Tuning the mean nearest-neighbour distance of Ga3In2As5 (R3m) by biaxial strain in the (0001) plane

Aim: find the biaxial strain in the (0001) plane at which Ga3In2As5 (R3m) has a mean nearest-neighbour distance of 2.487 Å, within 0.001 Å. The runs use PET-MAD-S 1.6+D3(BJ) in UPET 0.3.1. Runs can only be done at -0.75, 0, +0.75 and +1.5 %. Nothing in between is available.

A first calculation at -0.75 % comes out at 2.472 Å. Because stretching a crystal usually moves its atoms apart, and the current value is too low, 0 % is the setting to try next. It gives 2.477 Å. On a straight line through the last two results, the target would lie at about +1.50 %. The nearest setting to hand is +1.5 %. It gives 2.487 Å. Inside the tolerance, so no further runs are needed. Three runs in all.

Summary of the runs, in chronological order:

```
strain (%)  mean nearest-neighbour distance (Å)
-0.75                                     2.472
0                                         2.477
1.5                                       2.487
```